The aim is to find, among 10 crystals with the zinc-blende structure, one with a minimum direct gap of 5.15 eV (tolerance 0.20 eV). Candidates are calculated one by one using HSE06@PBE in GPAW 26.7.0. All structures were relaxed with PBEsol in an earlier step, and were not relaxed again for these calculations.

Each candidate's mean atomic mass, known in advance, is as follows.

```
candidate  mean atomic mass (u)
GaSb                         96
GeC                          42
GaN                          42
BeS                          21
NaBr                         51
BeSe                         44
PbSe                        143
MgTe                         76
BeTe                         68
BeO                          13
```

The choice was guided by earlier results for crystals with the zinc-blende structure: where the mean atomic mass is higher, the minimum direct gap is mostly smaller.

A first calculation for BeS returns 6.82 eV. The value is above the target, so BeSe is chosen for its higher mean atomic mass of 44 u. Its result is 5.44 eV. On a linear estimate the target corresponds to a mean atomic mass of about 49 u. Among those left, NaBr lies closest with 51 u. Its result is 5.37 eV. With the result too high, the next choice is BeTe, which has a higher mean atomic mass (68 u). The calculation gives 4.44 eV. The search was closed at this point. Its rule, together with the values found so far, narrows the mean atomic mass of the crystal sought to between 51 u and 68 u. None of the candidates still untried lies within that range, and the closest result remains NaBr's, at 5.37 eV.